For Al2SeS (P-6m2), the pressure is sought at which the volume per atom equals 20.88 Å³ within a tolerance of 0.10 Å³. The calculations use PBE+D3(BJ) in GPAW. At settings other than 0, 1, 2 and 4 GPa, no runs could be done.

Starting at 0 GPa, one obtains 22.89 Å³. It is known that pressure lowers the volume per atom. With the current value too high, the search therefore moves to 1 GPa, where the result is 22.21 Å³. A linear estimate from the last two results places the target near 3.0 GPa. The run is made at 2 GPa, the closest available setting, and yields 21.69 Å³. A straight line fitted through the two latest points meets the target near 3.6 GPa. The closest setting available, 4 GPa, yields 20.87 Å³. With this value the tolerance is met, and the search is complete.